This record follows a search through 11 crystals that contain gallium for an effective hole mass of 0.924 mₑ, within 0.070 mₑ. Each candidate is calculated in turn with PBEsol, using Quantum ESPRESSO.

Earlier calculations provide the band gap for all candidates. They are collected here.

| candidate | band gap (eV) |
|---|---|
| Y2AlGaN4 (I-4) | 2.6 |
| AlGa2P2N (Cm) | 0.3 |
| Y3AlGa2N6 (Cm) | 1.6 |
| Al3Ga3InP7 (Cm) | 1.4 |
| Ga3SbP2 (I-4m2) | 0.5 |
| YGaN2 (I-42d) | 2.4 |
| GaAlSb2 (P-4m2) | 0.4 |
| MgGaInO4 (Imma) | 2.2 |
| YGaN2 (Pmc2_1) | 1.2 |
| GaCuW2O8 (C2/c) | 0.8 |
| GaInCdO4 (R3m) | 0.7 |

For crystals that contain gallium, earlier results suggest that a larger band gap usually comes with a larger effective hole mass, and the search follows this.

1. The first candidate is Y3AlGa2N6, whose effective hole mass comes out at 2.190 mₑ.
2. The result lies above the target, so the search moves to a smaller band gap. AlGa2P2N, at 0.3 eV, gives 0.484 mₑ.
3. The value lies below the target. The next candidate, GaCuW2O8, has a larger band gap of 0.8 eV and yields 1.982 mₑ.
4. A straight line through the two latest results meets the target at a band gap of about 0.4 eV, so the next candidate is GaAlSb2, at 0.4 eV. It yields 0.095 mₑ.
5. Since the value falls short of the target, GaInCdO4 was taken next because of its larger band gap of 0.7 eV. The result is 0.962 mₑ.

This crystal is the one the search was for. It took five runs to find it.